I wanted to find the pressure at which ZrSe2 (CdI2 type) had a lattice parameter c of 5.80 Å, to within 0.01 Å, and ran LDA calculations in SIESTA 5.4.2 to find it. The calculations could only be run at 0, 0.5, 1 and 2 GPa.

The starting point was 0 GPa, and the run there gave 5.93 Å. With the result too high, I used the fact that pressure usually shortens the lattice parameters to pick the side of the next step. 1 GPa gave 5.86 Å.

Drawing a straight line through the last two results put the target at roughly 1.86 GPa, so I ran the closest available setting, 2 GPa. It gave 5.81 Å. That was within the tolerance of the target, so the search stopped there.